Using the biaxial strain in the (11-20) plane to bring the volume per atom of SiO2 (P3_121) to a wanted value

Suppose we need SiO2 (P3_121) with a volume per atom of 14.01 Å³, within 0.05 Å³. Which biaxial strain in the (11-20) plane achieves this? Calculations with PBE in Quantum ESPRESSO 7.5 will tell. Calculations are available only at the following settings: 0, +1, +2 and +3 %.

Starting at 0 %, the calculation yields 13.34 Å³.

So far the result is too low. We know that stretching a crystal usually gives it more volume. Following that, the next run uses +2 % and yields 13.88 Å³.

Still short of the target, so we continue to +3 %, which gives 14.15 Å³.

Both neighbours, +2 % and +3 %, miss the target of 14.01 Å³, although it lies between their results. The nearer is +2 %, with 13.88 Å³. By linear interpolation, the target would be met at about +2.5 %.